We ask at which biaxial strain in the (100) plane the in-plane stress of KLiSnN2 (P-4m2) reaches 0.6 GPa within 0.1 GPa, and answer this with PBEsol calculations in SIESTA. We compute this quantity only at -1, -0.5, +0.5 and +1 %.

We start at −1 % and obtain −1.2 GPa. The value so far is too low. Since more stretching needs more tensile stress, the next run uses −0.5 %, which gives −0.6 GPa. Drawing a straight line through the two latest results places the target at about +0.50 %. At the nearest setting, +0.5 %, we find 0.6 GPa. With this value inside the tolerance around the target of 0.6 GPa, the search concludes.